Target: a maximum zone-centre phonon frequency without LO shift of 513.85 cm⁻¹ (within 20.00 cm⁻¹) among 13 crystals of four elements. Candidates are calculated one at a time with PET-OMat-S using UPET 0.3.1. Earlier calculations provide the bulk modulus for all candidates, as shown here.

```
candidate,structure,bulk modulus (GPa)
GaIn2SbN2,Imm2,84.81
ScNbGe2Te2,P4mm,78.52
Sr2VMnO6,P4/mmm,126.24
Cr4AlSnC2,P-6m2,142.44
TiNbCo2Si2,P2_1/m,190.17
Ta2Nb2VC5,Imm2,291.04
Sc4AlInIr2,Pmmm,99.24
Fe3CoAuPd,Amm2,127.56
Zr2Fe8WMo,P3m1,107.93
Cd3TeSeS,Imm2,43.23
Zr4ZnAlC2,P-6m2,107.68
Rb2Ge2I3Cl3,Pmmm,21.28
FeNiPtW,P4mm,219.88
```

Within crystals of four elements, earlier data link a higher bulk modulus with a higher maximum zone-centre phonon frequency without LO shift in most cases. This guides the choice, and the rule is not applied beyond crystals of four elements.

Zr4ZnAlC2 comes first and gives 557.12 cm⁻¹. Above target, so a lower bulk modulus is needed. GaIn2SbN2, at 84.81 GPa, gives 516.76 cm⁻¹. With this result the crystal meets the target of 513.85 cm⁻¹, after two runs in all.